I search for the pressure that brings the minimum direct gap of H4C8N (P-1) to 1.369 eV ± 0.020 eV, calculating with LDA in CP2K. The geometries come from an earlier relaxation with HSE06+D3. I can run calculations only at the following settings: 0, 1, 2, 3 and 4 GPa.

The first run, at 0 GPa, gives 1.569 eV. My first run used the setting at one end of the range, and its result came out too high. That leaves only settings on one side, so I ran 2 GPa next, which gives 1.371 eV. That is within the tolerance, so the search ends here.